Aim of this experiment: find, among 15 crystals that contain gallium, one with a minimum direct gap of 0.969 eV (tolerance 0.100 eV). Method: PW91 in FLEUR, one candidate after the other. Before these calculations, all structures were relaxed with PBE.

For every candidate, the mean atomic mass is known beforehand. It is given in the following table.

| candidate | mean atomic mass (u) |
|---|---|
| GaAlN2 (P3m1) | 31 |
| AlGa3As2P2 (Amm2) | 56 |
| Al3GaO6 (R3) | 25 |
| Sc2GaN3 (P-3m1) | 34 |
| AlGa3O6 (R3) | 33 |
| YGa2N3 (P-3m1) | 45 |
| AlGa2AsP2 (P3m1) | 51 |
| ZnGa2O4 (spinel) | 38 |
| GaBP2 (P-4m2) | 36 |
| YScGaN3 (P3m1) | 41 |
| YGaO3 (R-3c) | 41 |
| Y3GaN4 (P-43m) | 49 |
| GaBP2 (R3m) | 36 |
| CaGaSnH (P3m1) | 57 |
| Ga2CdO4 (spinel) | 45 |

To guide the choice, we rely on a trend seen in earlier results for crystals that contain gallium: where the mean atomic mass is higher, the minimum direct gap is mostly smaller.

For Ga2CdO4, the first candidate, the minimum direct gap is 1.681 eV. The result is above the target. We therefore choose a candidate with a higher mean atomic mass, namely AlGa2AsP2 (51 u), and obtain 1.133 eV. A straight line through the two latest points gives a mean atomic mass of about 53 u. The nearest candidate left is AlGa3As2P2 (56 u), which gives 0.985 eV. This value matches the target of 0.969 eV, so the crystal is the one sought, and we stop here.